Finding the strain along [0001] under uniaxial stress that sets the volume per atom of Ti3Al2W3C4 (P3m1)

We look for the strain along [0001] under uniaxial stress at which Ti3Al2W3C4 (P3m1) has a volume per atom of 11.92 Å³. A deviation of up to 0.01 Å³ is accepted. Each run is an LDA calculation with SIESTA 5.4.2. Only the settings -1.6, -0.8, 0, +0.8 and +1.6 % are available for runs.

At -1.6 %, the first calculation gives 11.73 Å³. So far the result is too low. From physics, stretching a crystal usually gives it more volume. The next setting is chosen on the side this points to. 0 % gives 11.82 Å³. A straight line through the last two points hits the target near +1.78 %. Running at +1.6 %, the closest setting, gives 11.92 Å³. This value is close enough to the target of 11.92 Å³. The search took three runs.

Below is a record of each run. The first row is the first run made.

```
strain (%),volume per atom (Å³)
-1.6,11.73
0,11.82
1.6,11.92
```